# Screening crystals of four elements for a target Debye temperature

Which of 12 crystals of four elements has a Debye temperature of 571.95 K, within 20.00 K? Calculations in UPET 0.3.1 with PET-MAD-S 1.6 answer this, one candidate after another.

The table below gives the mean nearest-neighbour distance for each candidate. These values come from earlier calculations.

| candidate | structure | mean nearest-neighbour distance (Å) |
|---|---|---|
| TiNb3WC5 | R3m | 2.203 |
| ZrWMo4N6 | P3m1 | 2.174 |
| Li4Zn4SbP3 | P-43m | 2.517 |
| InAuPd2Sn | P3m1 | 2.701 |
| Zn3Hg3Se2S4 | P3m1 | 2.438 |
| Al3InSb2P2 | Fmm2 | 2.495 |
| ZnAg2SnS4 | Pmn2_1 | 2.398 |
| Sc3AlInN5 | Cm | 2.162 |
| Zr4HfCN4 | R3m | 2.281 |
| Hf2NbMoN4 | P-6m2 | 2.205 |
| AlGaIn4As6 | P3m1 | 2.546 |
| TaWCN | Cm | 2.195 |

Among crystals of four elements, a larger mean nearest-neighbour distance mostly goes with a lower Debye temperature. Earlier results show this. We use it to choose the next candidate.

Zn3Hg3Se2S4 is the first candidate. It gives a Debye temperature of 207.14 K.

This is below the target. A smaller mean nearest-neighbour distance should help. Sc3AlInN5 has a mean nearest-neighbour distance of 2.162 Å, and its result is 765.68 K.

A straight line through the last two results puts the target at a mean nearest-neighbour distance of about 2.258 Å. Among the remaining candidates, Zr4HfCN4 comes nearest, at 2.281 Å. It gives 591.08 K.

This is within the tolerance of the target. This crystal is the one we were looking for.